This part records a search among 10 crystals of three elements for a formation energy of -1.53 eV/atom, within 0.06 eV/atom. Each candidate was calculated on its own with WC in SIESTA 5.4.2. The table below lists the mean nearest-neighbour distance of each candidate, taken from earlier calculations.

| candidate | mean nearest-neighbour distance (Å) |
|---|---|
| Ba2Se3S (Pc) | 2.685 |
| HfTa3C4 (Pmmm) | 2.229 |
| NbReB (Fmmm) | 2.377 |
| Ta2NbN3 (Ima2) | 2.076 |
| Hg3PbTe4 (P-43m) | 2.849 |
| La5AlO9 (R3) | 2.177 |
| Ga5Sb2As3 (Imm2) | 2.502 |
| TaTeF2 (P4/mmm) | 2.181 |
| KCu3O2 (R-3m) | 1.946 |
| Zr5C2N3 (P-6m2) | 2.322 |

For crystals of three elements, the earlier data suggest a pattern: the mean nearest-neighbour distance and the formation energy mostly rise together. So when I needed a higher formation energy, I looked at candidates with a larger mean nearest-neighbour distance.

The search began with HfTa3C4, which gave a formation energy of -0.84 eV/atom. Since the result was too high, the next candidate needed a smaller mean nearest-neighbour distance. I chose Ta2NbN3, with 2.076 Å, and got -1.59 eV/atom. That matches the target of -1.53 eV/atom within the tolerance, which makes this crystal the one sought. The search took two runs.